### Which share of Se replaced by S gives BeSe (zinc blende) the volume per atom we want

Here's the question. At what share of Se replaced by S does the volume per atom of BeSe (zinc blende) reach 16.72 Å³, within 0.10 Å³? We answer it with optB88-vdW calculations in SIESTA. We can't pick any setting we like. We can run at 0, 25, 50, 75 and 100 %, and only there.

First run: 100 %. Result: 14.45 Å³.

The first run used the extreme setting. Its value came out too low. That leaves one direction. We try 50 % and get 15.88 Å³.

A linear estimate from the last two runs says about 21 %. Closest available is 25 %. It gives 16.70 Å³.

That is within the tolerance. We stop here.